Among 8 crystals of space group P6_3mc, the search looks for a band gap of 1.5 eV, within 0.1 eV. Each candidate receives its own calculation with RPBE in GPAW 26.7.0. Before these calculations, a relaxation with PBEsol fixed the crystal structures.

The table below gives the known mean atomic mass for all candidates.

| candidate | mean atomic mass (u) |
|---|---|
| AlGa2N3 | 34.7 |
| ZnS | 48.7 |
| CeAuSn | 151.9 |
| Ge3Pb | 106.3 |
| ScTaSbP | 94.7 |
| ZnO | 40.7 |
| ZnTe | 96.5 |
| ZnSe | 72.2 |

Among crystals of space group P6_3mc, a higher mean atomic mass mostly goes with a smaller band gap, according to earlier results. The search uses this to choose candidates.

Starting with Ge3Pb, the search obtains 0.0 eV. That is too low, so the next candidate has a lower mean atomic mass: ZnS, with a mean atomic mass of 48.7 u. It gives 2.4 eV. A straight line through the last two results reaches the target at a mean atomic mass near 70.3 u. Nearest among those left is ZnSe (72.2 u), with a result of 1.5 eV. This crystal is the one the search looks for, so the search stops here.